**Band gap of ZrTiMn2O6 (R3) as a function of biaxial strain in the (0001) plane**

At which biaxial strain in the (0001) plane does the band gap of ZrTiMn2O6 (R3) reach 1.11 eV, within 0.01 eV? We answer this with revPBE calculations in GPAW 26.7.0. The underlying crystal structures were obtained by relaxation with LDA. The accessible settings are restricted to -1.5, -0.75, 0, +0.75 and +1.5 %.

The first run, at +0.75 %, gives 1.20 eV.

Too high, but the trend is not yet known. A second run at −0.75 % yields 1.11 eV.

This is within tolerance of the target, and no further runs are needed.